ZnO (zinc blende): setting the band gap by adjusting the biaxial strain in the (111) plane

The aim was a band gap of 2.373 eV for ZnO (zinc blende), within 0.010 eV, by adjusting the biaxial strain in the (111) plane. All runs were HSE06@PBE calculations in GPAW 26.7.0. These calculations start from structures relaxed earlier with PBEsol. The set-up only allows runs at 0, +1, +2 and +3 %, so I can't check any intermediate values.

I started at 0 %, which gave 2.459 eV. The first run used a setting at one end of the range, and its result was too high. That leaves only the settings on one side, so I tried +1 % next, which gave 2.406 eV. A straight line through the last two runs reaches the target at about +1.6 %. The nearest available setting is +2 %, which gave 2.348 eV. So the search ends without a match. The target, 2.373 eV, falls between the results for the neighbouring settings +1 % and +2 %, and neither is within the tolerance. The closest result is 2.348 eV, for +2 %. On a straight line between the two, the target would be met at about +1.6 %.